Density of FePt3 (P4/mmm) as a function of biaxial strain in the (001) plane

Calculations with PBEsol in VASP 6.6.1 are used to find the biaxial strain in the (001) plane at which FePt3 (P4/mmm) has a density of 18.53 g/cm³, within 0.01 g/cm³. Runs are restricted to 0, +0.5, +1 and +1.5 %.

At 0 %, a value of 18.62 g/cm³ is obtained in the first run.
The value obtained so far is too high. Since stretching a crystal usually lowers its density, +1 % was run next, and 18.48 g/cm³ was obtained.
A straight line through the last two runs reaches the target at about +0.64 %. The nearest available setting, +0.5 %, gives 18.55 g/cm³.
18.53 g/cm³ is bracketed by the results for +0.5 % and +1 %, two neighbouring settings, but neither result is within the tolerance, so no setting is found. The nearest result, 18.55 g/cm³, was obtained for +0.5 %. Interpolation along a straight line between the two gives about +0.64 %.